Calculations in VASP with PBE are used here. They should find the pressure at which Os (hcp) reaches a volume per atom of 14.12 Å³, within 0.01 Å³. The choice of settings is fixed. Calculations can be done at 0, 1.5, 3, 4.5 and 6 GPa, and at no other values.

The search begins at 0 GPa, with a result of 14.27 Å³. Here the result is too high. It is known that pressure lowers the volume per atom. Following this, we try 3 GPa. It yields 14.17 Å³.

The linear estimate from the last two runs is 4.5 GPa. Nearest to that is 4.5 GPa, which gives 14.12 Å³. That is close enough to 14.12 Å³. The search stops after three runs.